Here we want to know what pressure brings the volume per atom of VFeC (P3m1) to 9.49 Å³, within a tolerance of 0.02 Å³. Each step is a calculation with PBEsol using VASP 6.6.1. Before you choose, check which settings are available. The calculations exist only for 0, 2, 4 and 8 GPa.

Starting at 2 GPa, the result is 9.72 Å³.

So far the value is too high. Since pressure lowers the volume per atom, the next setting should lie on the side this points to, so we try 8 GPa. It gives 9.50 Å³.

This result is close enough to the target of 9.49 Å³, and the search stops here after two runs.